# Matching a target phonon-limited resistivity at 300 K across crystals of three elements

This search asks which of 11 crystals of three elements has a phonon-limited resistivity at 300 K of 48.39 μΩ cm, within 2.00 μΩ cm. We calculate the phonon-limited resistivity at 300 K with PBEsol in the unnamed plane-wave code, one candidate at a time.

Earlier calculations give the Drude plasma energy of each candidate, listed below.

```json
[
  {"candidate": "TaVN2 (P-6m2)", "Drude plasma energy (eV)": 3.0},
  {"candidate": "Al3NiCu2 (P-3m1)", "Drude plasma energy (eV)": 6.6},
  {"candidate": "Ti2CN (P-6m2)", "Drude plasma energy (eV)": 4.3},
  {"candidate": "SrNiGe3 (I4mm)", "Drude plasma energy (eV)": 4.8},
  {"candidate": "Zr2CN (P-3m1)", "Drude plasma energy (eV)": 4.4},
  {"candidate": "Hf2PC (P-3m1)", "Drude plasma energy (eV)": 3.7},
  {"candidate": "ZrNbC2 (P4/mmm)", "Drude plasma energy (eV)": 5.9},
  {"candidate": "LaHfN2 (R-3m)", "Drude plasma energy (eV)": 5.4},
  {"candidate": "Al3CoAg (P3m1)", "Drude plasma energy (eV)": 4.6},
  {"candidate": "InAuSn (half-Heusler)", "Drude plasma energy (eV)": 6.7},
  {"candidate": "Ti3AlB (Pm-3m)", "Drude plasma energy (eV)": 3.3}
]
```

For crystals of three elements, earlier results link a higher Drude plasma energy to a lower phonon-limited resistivity at 300 K in most cases, and the choice of the next candidate follows this trend. The first candidate is ZrNbC2, with a phonon-limited resistivity at 300 K of 20.46 μΩ cm. That is too low, so the next candidate has a lower Drude plasma energy: Zr2CN, at 4.4 eV. It gives 27.75 μΩ cm. Since the value is too low, we move to a lower Drude plasma energy and calculate Ti3AlB (3.3 eV), which yields 49.02 μΩ cm. This is the crystal the search looks for, so the search stops.